Among 11 crystals that contain selenium, a crystal with a maximum zone-centre phonon frequency without LO shift of 150.44 cm⁻¹, within 10.00 cm⁻¹, was sought. Candidates were calculated one after another with MACE-MPA-0 in MACE 0.3.16. For all candidates, the mean atomic mass had been known in advance:

```
candidate,mean atomic mass (u)
LaYSe3 (P3m1),92.9
Ge2PbSe3 (Immm),98.2
Mg4Se3O (R3m),43.8
EuTlSeS (R3m),116.8
AlAuSeO (P4/nmm),79.7
ScBiSeO2 (I4mm),73.0
CuGeSe3 (R3c),74.6
NiPtSe2 (P-3m1),102.9
NbPtSe2S2 (Imm2),85.0
HgPb3Se4 (R-3m),142.3
Zr3TiSe8 (I-42m),79.4
```

The choice of candidates followed earlier results for crystals that contain selenium, in which a higher mean atomic mass mostly came with a lower maximum zone-centre phonon frequency without LO shift.

The search started with Zr3TiSe8, for which the result was 238.51 cm⁻¹. Since the value was above the target, the search moved to a higher mean atomic mass with LaYSe3, at 92.9 u, which gave 186.10 cm⁻¹. A linear estimate through the last two results suggested a mean atomic mass near 102.1 u. The nearest remaining candidate, NiPtSe2 at 102.9 u, yielded 193.24 cm⁻¹. NiPtSe2 did not follow the expected trend. Its result lay further from the target, showing that more than the mean atomic mass mattered, and the search continued from there. A result that high called for a higher mean atomic mass. The next candidate, EuTlSeS, with a mean atomic mass of 116.8 u, gave 176.98 cm⁻¹. A straight line through the last two results put the target at a mean atomic mass of about 139.5 u. Of the remaining candidates, HgPb3Se4 (142.3 u) came nearest and gave 155.04 cm⁻¹. This crystal met the tolerance, and the search stopped after five runs.